We have been working through 10 crystals of three elements to find one with a formation energy of −0.8462 eV/atom, within 0.0800 eV/atom, by calculating the formation energy of each candidate in turn with MACE-MPA-0+D3(BJ) in MACE. The table below lists the volume per atom of the candidates, taken from calculations carried out earlier.

\begin{tabular}{lr}
\hline
candidate & volume per atom (Å³) \\
\hline
NaBiO3 (R3c) & 13.422 \\
CdTiO3 (R-3) & 11.969 \\
Cs2GeSe3 (C2/m) & 37.512 \\
HfSnO4 (P2\_1/c) & 12.480 \\
Ce3SnO8 (C2/m) & 12.839 \\
BaSr4O5 (Immm) & 17.946 \\
Al5SbAs4 (R3m) & 23.750 \\
LuSbO3 (R-3) & 15.343 \\
Sr2In2O5 (Ima2) & 15.801 \\
KLiSe2 (P6\_3/mmc) & 25.220 \\
\hline
\end{tabular}

Among crystals of three elements, a larger volume per atom has generally gone together with a higher formation energy in earlier results, so the search was steered accordingly.

We began with LuSbO3 and obtained a formation energy of −2.6668 eV/atom. Since the value lay below the target, the next candidate was KLiSe2, which has a larger volume per atom of 25.220 Å³, and its calculation returned −0.8122 eV/atom. The search therefore stopped with this crystal as the one being looked for.